Using UPET with PET-OMAD-S, lattice parameter a is calculated candidate by candidate to find which of 9 crystals of space group Pm that contain lanthanum reaches 6.9100 Å within 0.0500 Å. For every candidate, mean atomic mass is known in advance:

| candidate | mean atomic mass (u) |
|---|---|
| LaLu4Sc3S12 | 67.9 |
| RbLaAl2As2 | 71.4 |
| Sr6Ca5La3 | 81.6 |
| La3Lu4ScS12 | 77.3 |
| LaLu2YO6 | 67.4 |
| KLaAl2As2 | 63.6 |
| Sr6Ca3La5 | 95.8 |
| Sr6CaLa7 | 109.9 |
| NaLaAl2As2 | 61.0 |

Guided by earlier results for crystals of space group Pm that contain lanthanum, in which a higher mean atomic mass mostly accompanies a larger lattice parameter a, the search picks candidates accordingly.

The first candidate, La3Lu4ScS12, gives a lattice parameter a of 6.5242 Å. Next is Sr6Ca3La5, whose mean atomic mass of 95.8 u is higher. Its result is 6.8975 Å. The result matches the target of 6.9100 Å, so this crystal is the one sought.